The task is to find, among 11 cadmium-doped crystals, one with a maximum gap near the Fermi level of 0.65 eV ± 0.10 eV. Candidates are calculated one after another with r2SCAN in the unnamed code. The following values of change in volume per atom come from earlier calculations on the candidates.

\begin{tabular}{lrrr}
\hline
candidate & crystal structure & defect & change in volume (\%) \\
\hline
InAgO2 & R-3m & Cd-doped, cell of 28 atoms & 0.333 \\
ZnCu2GeS4 & I-42m & Cd-doped, cell of 40 atoms & 1.359 \\
InGaZnO4 & R3m & Cd-doped, cell of 49 atoms & 1.294 \\
ZnWO4 & P2/c & Cd-doped, cell of 24 atoms & 3.717 \\
ScAl2GaN4 & Pm & Cd-doped, cell of 32 atoms & 2.393 \\
Sc4C3 & I-43d & Cd-doped, cell of 28 atoms & 0.243 \\
Y2O3 & P-3m1 & Cd-doped, cell of 45 atoms & 0.516 \\
GaAl3N4 & Pm & Cd-doped, cell of 32 atoms & 2.923 \\
CrFeO3 & R-3 & Cd-doped, cell of 40 atoms & 1.600 \\
ZnAlGaSe4 & I-4 & Cd-doped, cell of 35 atoms & 0.659 \\
Li2SiO3 & Cmc2\_1 & Cd-doped, cell of 36 atoms & 5.669 \\
\hline
\end{tabular}

A guide for the search comes from earlier results for cadmium-doped crystals. Within this group, a larger change in volume per atom mostly goes with a larger maximum gap near the Fermi level.

Cd-doped InAgO2 is calculated first, and its maximum gap near the Fermi level is 0.79 eV. Since the value is too high, the next crystal should have a smaller change in volume per atom. The choice is Cd-doped Sc4C3, at 0.243 %, and it yields 0.68 eV. This value satisfies the tolerance, and the search among the crystals stops with this one.